At which share of Mo replaced by W does the density of NbMo2 (CdI2 type) reach 9.560 g/cm³, within 0.300 g/cm³? I answer this with PBE calculations in Quantum ESPRESSO. Runs were possible only at 0, 25, 50, 75 and 100 %, so the answer is limited to these settings.

At 25 %, the first result is 11.041 g/cm³. The value is too high. With only one run the direction is unknown, so I try 50 % next, which gives 12.478 g/cm³.

The last step went the wrong way, so I try 0 % on the other side. It gives 9.596 g/cm³. This falls within the tolerance, so I ended the search.